# Finding the strain along [100] under uniaxial stress that gives Zr3HfO8 (Amm2) a target mean nearest-neighbour distance

We look for the strain along [100] under uniaxial stress at which Zr3HfO8 (Amm2) has a mean nearest-neighbour distance of 2.066 Å, within 0.001 Å, using PBE calculations in VASP 6.6.1. Calculations are available only at the following settings: -3, -2, -1 and 0 %.

We start at -1 % and obtain 2.070 Å. The value so far is too high. Since stretching a crystal usually moves its atoms apart, the next run moves to -3 %, which gives 2.062 Å. The linear estimate from the last two runs is about -2.0 %. We take -2 %, the nearest setting available, and obtain 2.066 Å. The result is close enough to the target of 2.066 Å, and the search stops here.

Each run mentioned so far appears in the table below, listed in the order of calculation.

```json
[
  {"strain (%)": -1, "mean nearest-neighbour distance (Å)": 2.070},
  {"strain (%)": -3, "mean nearest-neighbour distance (Å)": 2.062},
  {"strain (%)": -2, "mean nearest-neighbour distance (Å)": 2.066}
]
```